# Finding the biaxial strain in the (001) plane at which CrMoO6 (Amm2) reaches a target mean nearest-neighbour distance

The mean nearest-neighbour distance of CrMoO6 (Amm2) depends on the biaxial strain in the (001) plane. Using PBEsol in VASP 6.6.1, we search for the setting that brings it to 1.6990 Å, within 0.0006 Å. Each run must use one of the following settings: 0, +1.2, +2.4 and +3.6 %.

At 0 %, the calculation yields 1.6868 Å. The value obtained so far is too low. Since stretching a crystal usually moves its atoms apart, the next run uses +2.4 %, which gives 1.6950 Å. According to a straight line through the last two points, the target lies at roughly +3.6 %. At +3.6 %, the nearest available setting, the value is 1.6992 Å. Since this is within the tolerance, the search is complete.